For KTaO3 (cubic perovskite), the minimum direct gap depends on strain along [110] under uniaxial stress. The aim is a value of 3.33 eV, within 0.01 eV. The calculations are done with MGGAC in VASP. Before these calculations, the structures were relaxed. The method for that step was r2SCAN. The settings at which a calculation may be performed are restricted to 0, +0.5, +1 and +1.5 %.

The first result is 3.40 eV. It comes from the run at 0 %. The first run used a setting at one end of the range. Its result was too high. Only settings on one side remain. The next run uses +0.5 %. It gives 3.36 eV. Draw a straight line through the last two results. It meets the target near +0.87 %. The closest setting is +1 %, which gives 3.33 eV. The target is met within the tolerance. That ends the search after three runs.